Finding a crystal with the wanted minimum direct gap among crystals of three elements

Which of 15 crystals of three elements has a minimum direct gap of 2.916 eV, within 0.200 eV? We calculate the minimum direct gap one candidate at a time with HSE06@PBE in GPAW. A relaxation with PBEsol provides the crystal structures for these calculations. The table lists the mean atomic mass of each candidate, which is already known.

```
candidate  structure  mean atomic mass (u)
K6ZnS4        P6_3mc                  38.9
AlBN2          P-6m2                  16.5
K2MoO4        spinel                  34.0
BaSrO2        P4/mmm                  64.2
Na5Br2Cl3       Immm                  38.1
YGa5N6            Cm                  43.5
LiBeSb        P4/nmm                  45.9
ZrSiO4      P2_12_12                  30.6
Cs2HfI6        Fm-3m                 134.0
NaBeSb      P6_3/mmc                  51.3
Al3GaO6           Pm                  24.7
Ge2SnN4           Pm                  45.7
MgCd3S4       P2_1/m                  61.2
Ca2HN           R-3m                  23.8
In2Ge2O7        C2/m                  44.3
```

Earlier results for crystals of three elements suggest a rule of thumb. If the mean atomic mass is higher, the minimum direct gap is mostly smaller, and this steers the search.

We start with MgCd3S4, which gives 1.686 eV. This is too low, so we move to a crystal with a lower mean atomic mass: Na5Br2Cl3, with 38.1 u. It gives 5.489 eV. A straight line through the last two results puts the target at a mean atomic mass of about 53.7 u. Of the crystals left, NaBeSb comes nearest, with 51.3 u. It gives 2.142 eV. From the last two points, a straight line gave about 48.2 u for the mean atomic mass at the target. LiBeSb, with 45.9 u, was nearest among those left and gave 1.313 eV. The result for LiBeSb moves away from the target, against the rule of thumb, so the mean atomic mass does not decide everything. Since the value is too low, we try YGa5N6, which has a lower mean atomic mass (43.5 u). It gives 3.003 eV. The search therefore ends with this crystal as the one we are looking for.